The question is which of 11 crystals of space group Pmn2_1 has a Young's modulus of 33.51 GPa, within 6.00 GPa. The Young's modulus is calculated for one candidate at a time with PET-OMat-S in UPET.

For each candidate we already have the volume per atom from earlier calculations:

| candidate | volume per atom (Å³) |
|---|---|
| SrHfRu2Ge2 | 19.49 |
| TiAl2Cu | 14.90 |
| FeNiGe2 | 13.42 |
| TiVNiGe | 13.93 |
| CrFeBP | 9.77 |
| ZrNiGe2 | 16.57 |
| SiCN2 | 9.15 |
| InAgSe2 | 29.34 |
| AuPdGe2 | 18.03 |
| VNiSiGe | 13.02 |
| Cr2AsP | 13.35 |

To choose the next candidate, it helps that for crystals of space group Pmn2_1 a larger volume per atom has mostly gone with a lower Young's modulus in earlier results.

1. Starting with CrFeBP, the calculated Young's modulus is 212.28 GPa.
2. The value is above the target. A crystal with a larger volume per atom is needed, so I took SrHfRu2Ge2 (volume per atom of 19.49 Å³), and it gives 103.40 GPa.
3. Too high, so the next choice is InAgSe2, whose volume per atom is larger at 29.34 Å³. The result is 33.40 GPa.

That is within tolerance, so this crystal is the answer to the search.